For TiPt3 (Cu3Au type), we look for the biaxial strain in the (001) plane at which the density equals 17.555 g/cm³ within a tolerance of 0.040 g/cm³. The answer is found by running MACE-MPA-0 calculations in MACE at several settings. Runs can be carried out at -2.4, -1.2, 0, +1.2 and +2.4 % and at no other settings.

The search begins at 0 %, where the result is 17.148 g/cm³. The value so far was too low, and since stretching a crystal usually lowers its density, the search moved to -2.4 %, which gave 17.566 g/cm³. That result lies close enough to the target of 17.555 g/cm³, and no further runs were needed.